For Sb2Te2Se (single layer), the question was at which biaxial strain in its plane its ionisation energy would equal 5.18 eV, to within 0.01 eV. Runs with PBE in GPAW 26.7.0 were made to answer it. Runs could be performed only at 0, +1.2, +2.4 and +4.8 %.

Starting at 0 %, the first result was 5.03 eV.

At the outermost setting the value was too low. This left the settings on one side only, and of these +1.2 % was taken next. It gave 5.11 eV.

Drawing a straight line through the last two results placed the target near +2.2 %. The closest setting available was +2.4 %, and it gave 5.18 eV.

The search was therefore finished, having reached 5.18 eV within the tolerance.

Each run described above appears in the table below, ordered by when it was made.

```
strain (%)  ionisation energy (eV)
0                             5.03
1.2                           5.11
2.4                           5.18
```